The question was which of 10 crystals of space group C222 has a band gap of 0.656 eV, within 0.090 eV. We calculated the band gap for one candidate at a time with r2SCAN in GPAW 26.7.0. Earlier calculations had given the formation energy for every candidate, as shown in the following table.

| candidate | formation energy (eV/atom) |
|---|---|
| Cd2TeSe | -0.65 |
| ScNb2AlO8 | -3.16 |
| Ti2TaVSi4Ge4 | -0.36 |
| Al6AsP5 | -0.73 |
| CdHg3As8 | -0.03 |
| MgZnCd3Te4Se | -0.69 |
| NiAuSn8 | 0.01 |
| Zr3HfSe8 | -1.43 |
| Zr3HfO8 | -3.73 |
| Zr3HfS8 | -1.74 |

The choice followed earlier results for crystals of space group C222, in which a higher formation energy was mostly accompanied by a smaller band gap. A first calculation for ScNb2AlO8 gave 2.306 eV. Too high. The next candidate, Zr3HfS8, had a higher formation energy of -1.74 eV/atom and came out at 0.695 eV. This crystal met 0.656 eV, which ended the search after two runs.